Which strain along [001] under uniaxial stress gives Al6Cu3Pt (Pm) a transverse strain of -0.3 %, to within 0.1 %? This is determined by calculations with PBEsol in VASP 6.6.1. The choice of setting is restricted to -2, -1, +1 and +2 %.

The first run, at -1 %, gives 0.3 %. Because a crystal that is stretched in one direction usually shrinks across it, a value that is too high calls for a move toward +1 %. That run gives -0.3 %. This is within the tolerance, and the search ends after two runs.